# Finding the biaxial strain in the (001) plane that gives Ba2ScNbO6 (Fm-3m) a chosen in-plane stress

The question here is which biaxial strain in the (001) plane sets the in-plane stress of Ba2ScNbO6 (Fm-3m) to 4.520 GPa, within 0.500 GPa, and we answer it with PET-OMat-S+D3(BJ) calculations in UPET. Only the settings -1.6, -0.8, +0.8 and +1.6 % are open to calculation.

Our first run uses −0.8 % and returns −2.595 GPa.

So far the result is too low, and more stretching needs more tensile stress. The search therefore continues with +1.6 % and obtains 4.542 GPa.

The value falls within the tolerance, and the search concludes here.

By interpolation, we estimate that exactly 4.520 GPa lies at about +1.593 %.